## Finding the strain along [001] under uniaxial stress at which Ba3ZrTi2O9 (Pmm2) reaches the wanted volume per atom

For Ba3ZrTi2O9 (Pmm2), I look for the strain along [001] under uniaxial stress at which the volume per atom comes to 13.53 Å³, within 0.01 Å³, using PET-OMAD-S in UPET 0.3.1. Keep in mind that the setup allows -2, -1, 0, +1 and +2 % and nothing else.

I start at −1 % and get 13.37 Å³.
The value so far is too low. Since stretching a crystal usually gives it more volume, I move to 0 %, which gives 13.45 Å³.
From the last two runs, a linear estimate gives about +1.0 %. The nearest available setting is +1 %, and there I get 13.53 Å³.
That result is close enough to 13.53 Å³, and the search ends after three runs.